This study searches for the pressure that brings the minimum direct gap of AlAs (zinc blende) to 1.850 eV, to within 0.020 eV, using PBEsol calculations in PySCF 2.15.1. All crystals were first relaxed with PBE, and the calculations were then performed on the relaxed structures. Only the settings 0, 1, 2 and 4 GPa were available for the runs.

Starting from 0 GPa, the first result is 1.749 eV. The opening run sat at one end of the available settings, and the value it produced was too low. The remaining candidates all lie on one side, so 1 GPa comes next. Its result is 1.861 eV. This meets the target of 1.850 eV within the tolerance, so the search stops after two runs.